Which of 10 crystals that contain oxygen has a maximum zone-centre phonon frequency without LO shift of 1116.1 cm⁻¹, within 20.0 cm⁻¹? The candidates were calculated one at a time with r2SCAN+rVV10 in the unnamed plane-wave code to answer this. The table below lists the mean nearest-neighbour distance of each candidate, as known from earlier calculations.

```
candidate           mean nearest-neighbour distance (Å)
CaHfAl2O6 (P4/mmm)                               1.9581
ZnWO4 (I4_1/a)                                   1.8417
HgSO4 (F-43m)                                    1.5868
ZnSeO4 (I4_1/a)                                  1.7112
ZnSn3O4 (I4mm)                                   2.0749
PbSO4 (Pmn2_1)                                   1.6323
Cu3AgO2 (R-3m)                                   1.8846
HgPb3O4 (P4/mmm)                                 2.3689
MgTiO3 (R3c)                                     1.8872
BaO2 (I4/mmm)                                    1.8748
```

Since earlier results for crystals that contain oxygen mostly pair a larger mean nearest-neighbour distance with a lower maximum zone-centre phonon frequency without LO shift, candidates were chosen with this in mind.

1. The first calculation, for BaO2, gives a maximum zone-centre phonon frequency without LO shift of 913.5 cm⁻¹.
2. Since the result lies below the target, the next candidate has a smaller mean nearest-neighbour distance. It is ZnSeO4, at 1.7112 Å, and it gives 840.8 cm⁻¹.
3. The value for ZnSeO4 runs counter to the rule of thumb and moves away from the target, so the mean nearest-neighbour distance alone does not settle the matter, and the search continues. Being too low, the result leads to HgSO4, a candidate with a smaller mean nearest-neighbour distance of 1.5868 Å. Its calculation gives 1130.0 cm⁻¹.

The value is close enough to 1116.1 cm⁻¹ to identify this crystal as the one sought, after three runs.